There are 9 crystals of space group Pmmm to choose from. The target is a volume per atom of 11.29 Å³, with a tolerance of 0.20 Å³. The candidates are calculated one after another with r2SCAN in VASP. For all candidates, the mean atomic mass is already available. The following table lists it.

| candidate | mean atomic mass (u) |
|---|---|
| Hf2TaVSi4 | 87.65 |
| Ti2VWSi4 | 55.36 |
| Ba2YCu3O7 | 51.25 |
| HfSiSn2O8 | 47.67 |
| ZrHf2RuN4 | 75.66 |
| Ti2NbVSi4 | 43.99 |
| ZrTa3Si4 | 93.30 |
| Zr5TiN6 | 49.00 |
| Ba2AuSbTe4 | 137.97 |

Among crystals of space group Pmmm, a higher mean atomic mass mostly goes with a larger volume per atom. This is known from earlier results. It helps us choose the next candidate.

I started with Hf2TaVSi4. The calculation gives 15.74 Å³. The value lies above the target. A crystal with a lower mean atomic mass is therefore next. This is ZrHf2RuN4, at 75.66 u. The result is 11.28 Å³. The result lies within the tolerance. This crystal is the answer, found after two runs.